### Setting the band gap of KNaZn2F6 (Fm-3m) by way of the pressure

The target for KNaZn2F6 (Fm-3m) is a band gap of 3.887 eV, within 0.010 eV. The setting to find is the pressure, and PBE calculations in ABINIT are used for it. The choice is limited to 0, 3, 6, 9 and 12 GPa. Settings in between can't be run.

The search begins at 0 GPa, with a result of 3.658 eV. Too low on the first run, at the edge of the range. Only one direction is left to search. With 6 GPa, the result is 3.787 eV.

The last two runs, joined by a straight line, point to about 10.7 GPa. So the next run is at 12 GPa, the nearest setting available, and it gives 3.881 eV. The search ends at 12 GPa, where 3.881 eV is close enough to 3.887 eV.